Among 9 crystals of space group P-4m2, one with a band gap of 1.41 eV, within 0.20 eV, is sought. Calculations with HSE06 in VASP are run one candidate at a time. The crystal structures were relaxed beforehand with another method, PBE.

The following table lists the candidates with their mean atomic mass, known beforehand.

| candidate | mean atomic mass (u) |
|---|---|
| GaAlP2 | 39.7 |
| Zr2HfGeS8 | 57.5 |
| In4Sb3As | 112.4 |
| AlInP2 | 50.9 |
| MgHgS2 | 72.3 |
| Mg2SeS | 39.9 |
| AlSbAs2 | 74.6 |
| ZrTiO4 | 33.8 |
| AlBN2 | 16.5 |

We choose candidates using a trend in earlier results for crystals of space group P-4m2. In these, the band gap is mostly smaller when the mean atomic mass is higher. The first candidate is In4Sb3As. Its band gap comes out at 0.00 eV. This is too low, so the next candidate has a lower mean atomic mass: MgHgS2, with 72.3 u. It gives 2.03 eV. By a linear estimate, the target needs a mean atomic mass of about 84.5 u. Among the remaining crystals, AlSbAs2 is closest at 74.6 u. Its result is 0.00 eV. The search ends without a match. From the results so far and the search rule, the wanted crystal should have a mean atomic mass between 72.3 u and 74.6 u. No untried candidate lies in that range. The closest result was that of MgHgS2, at 2.03 eV.